## Finding the pressure that sets the volume per atom of KLiMn3O6 (C2)

The target is a volume per atom of 10.36 Å³ for KLiMn3O6 (C2), with a tolerance of 0.07 Å³. The pressure is varied, and each setting is calculated with PBEsol in VASP 6.6.1. Only the values 0, 4, 8 and 12 GPa can be sampled in the calculations.

The first run, at 0 GPa, gives 11.63 Å³. The last value was too high. It is known that pressure lowers the volume per atom. This points to 8 GPa as the next setting. The run gave 10.64 Å³.

From a straight line through the last two points, the target lies at about 10.3 GPa. The run at 12 GPa gives 10.32 Å³. This value is close enough to the target. The search is complete after three runs.